The biaxial strain in the (001) plane at which SiGeN2O (Cc) reaches a given band gap

Question: at which biaxial strain in the (001) plane does the band gap of SiGeN2O (Cc) reach 3.630 eV, within 0.020 eV? Calculations with PBEsol in Quantum ESPRESSO answer it. The calculations can be done at 0, +0.5, +1 and +1.5 % and at no other setting.

A first calculation at 0 % yields 3.827 eV. A value that is too high at an end setting leaves one direction open. The search takes that direction. +1 % gives 3.671 eV.

The step was in the right direction. It was too small. At +1.5 % the value is 3.587 eV. No setting meets the tolerance. +1 % and +1.5 % are neighbouring settings. The target 3.630 eV lies between their results, but neither result is close enough. The closer one is +1 %, with 3.671 eV. A straight line between the two results reaches the target at about +1.24 %.

The following table gives each run in the order it was made.

```
strain (%)  band gap (eV)
0                   3.827
1                   3.671
1.5                 3.587
```